# Matching a wanted band gap among crystals of space group Amm2

Which of 14 crystals of space group Amm2 has a band gap of 2.41 eV, give or take 0.10 eV? To answer this, we calculate the band gap of one candidate after another, using TPSS in VASP. The structures entering these calculations come from an earlier relaxation with PBEsol.

The mean atomic mass of every candidate is known in advance and is given in the following table.

| candidate | mean atomic mass (u) |
|---|---|
| Hf3NbN2 | 109.40 |
| CoNi5Si2Ge | 53.47 |
| Y3BiS2O4 | 60.38 |
| CaZr2PbO6 | 52.57 |
| ZrTiPb2O6 | 64.95 |
| Sr2ZrTiO6 | 41.03 |
| ZrSnPb2O6 | 72.03 |
| Fe2CoMo3B3 | 54.54 |
| ZrTeO5 | 42.69 |
| Li5PS4Cl2 | 22.07 |
| W3Mo3B2P2 | 92.29 |
| Ca2ZrTiO6 | 31.52 |
| Ba2ZrTiO6 | 50.97 |
| ZrHf3N2 | 109.12 |

The choice of candidates is guided by earlier results for crystals of space group Amm2, in which a higher mean atomic mass mostly comes with a smaller band gap.

The calculation for Ba2ZrTiO6, our first candidate, yields 2.84 eV.

Because the value is above the target, we look for a higher mean atomic mass and take Y3BiS2O4 (60.38 u). Its result is 2.44 eV.

That makes this crystal the one sought, and no further candidates need to be checked.